## Adjusting the biaxial strain in the (0001) plane to set the density of NbCuO3 (R-3c)

For NbCuO3 (R-3c), we search for the biaxial strain in the (0001) plane that brings the density to 6.07 g/cm³ within 0.01 g/cm³. Each run is a PBE calculation in the unnamed code. Only the settings -2, -1, 0, +1 and +2 % can be computed, and the search is restricted to these values.

At 0 %, the first calculation gives 6.02 g/cm³. The result so far is too low, and stretching a crystal usually lowers its density. On that basis the search continues with -2 %, which returns 6.12 g/cm³. A linear estimate from the last two runs puts the target near -1.0 %. We run at -1 %, the closest setting available, and get 6.07 g/cm³. This is within the tolerance, so the search ends here.